**A screen of crystals that contain aluminium for a chosen formation energy**

Which of 9 crystals that contain aluminium has a formation energy of -2.2872 eV/atom, within 0.1000 eV/atom? We calculate the formation energy with MACE-MPA-0 in MACE, one candidate at a time.

Here is the mean nearest-neighbour distance for each candidate, taken from earlier calculations.

```
candidate	structure	mean nearest-neighbour distance (Å)
Al2SbAs	Cm	2.5275
AlSiP3	Pnma	2.2714
Hf3Al5	Pmmm	2.8554
TaAlO4	I4_1md	1.9238
AlGaS3	R-3	2.3946
AlInO3	I4/mcm	1.9527
Ti7Al4Ru3	P4mm	2.7131
AlGa7Sb3As5	Cm	2.5206
YbLaAl2O6	P-3m1	1.9593
```

Earlier results for crystals that contain aluminium show that a larger mean nearest-neighbour distance mostly goes with a higher formation energy. This guides the choice.

1. We start with AlGaS3. The result is -0.7414 eV/atom.
2. This is too high. So the next crystal should have a smaller mean nearest-neighbour distance. We take AlInO3, with mean nearest-neighbour distance 1.9527 Å. It gives -2.2523 eV/atom.

So this is the crystal we were looking for.